**A survey of films that contain selenium in search of a wanted electron affinity**

The question here is which of 12 films that contain selenium has an electron affinity of 4.10 eV, within 0.04 eV. The electron affinity is calculated with PBE+D3(BJ) in VASP, one candidate at a time. These calculations start from structures previously relaxed with PBE.

For each candidate the band gap is already known from earlier calculations. These values are collected below.

| candidate | crystal structure | film | band gap (eV) |
|---|---|---|---|
| ZnSe2(110) | Pa-3 | 9.0 Å | 0.9 |
| AlAgSeS(010) | Cc | 8.3 Å | 1.8 |
| BiSeI(010) | Pnma | 8.4 Å | 1.9 |
| SnSeS(110) | Imma | 5.4 Å | 0.9 |
| ZnHgSeS(11-20) | P3m1 | 4.1 Å | 2.0 |
| ZnHgSe2(11-20) | R3m | 8.5 Å | 1.0 |
| ZnIn2Se4(101) | I-42m | 5.2 Å | 1.4 |
| MgCdSe2(11-20) | P3m1 | 8.6 Å | 2.1 |
| Cd2TeSe(11-20) | P3m1 | 9.1 Å | 1.5 |
| HgSe(110) | zinc blende | 4.4 Å | 1.1 |
| NaGaSe2(101) | I4/mcm | 4.9 Å | 2.0 |
| Si4SeO7(110) | – | 12 Å, Se at the surface | 2.7 |

Earlier results help here. Among films that contain selenium, those whose band gap is larger mostly have an electron affinity that is smaller, and this guides the choice.

A first calculation for ZnHgSe2(11-20) yields an electron affinity of 4.56 eV. The result is too high. Following the rule of thumb, we pick ZnIn2Se4(101), which has a larger band gap of 1.4 eV, and obtain 4.82 eV. Contrary to the rule of thumb, ZnIn2Se4(101) takes us further from the target. The band gap alone does not decide the outcome. Since the result is too high, we move to MgCdSe2(11-20), whose band gap of 2.1 eV is larger. Its result is 4.01 eV. The value lies below the target, so the next candidate should have a smaller band gap. We choose ZnHgSeS(11-20) (2.0 eV) and obtain 3.94 eV. Here the rule of thumb fails: ZnHgSeS(11-20) lies further from the target, which shows that the band gap is not the only factor. Since the result is too low, we move to AlAgSeS(010), whose band gap of 1.8 eV is smaller. Its result is 3.97 eV. Since the result is too low, we move to Cd2TeSe(11-20), whose band gap of 1.5 eV is smaller. Its result is 4.10 eV. This crystal is the one we were looking for, found after six runs.